### Ba2ScTaO6 (Pmm2): choosing the biaxial strain in the (010) plane to reach a given minimum direct gap

Calculations with CP2K 2026.2 at the PBE level were used to find the biaxial strain in the (010) plane for which the minimum direct gap of Ba2ScTaO6 (Pmm2) lies within 0.005 eV of 1.412 eV. I took the structures from an earlier relaxation with PBEsol. I could run the calculations only at the following settings: -3, -2, -1 and 0 %.

The starting point was −2 %, where the value came out as 1.319 eV. The result lay below the target, and with only one run the direction was unclear. A run at −3 % gave 1.306 eV. That step took the value away from the target. The next run was at −1 %, on the opposite side, and gave 1.327 eV.

Going further in the same direction, to 0 %, gave 1.413 eV. With this value inside the tolerance, I ended the search, having made four runs. Between the runs, the value of 1.412 eV would be met exactly at roughly −0.01 %.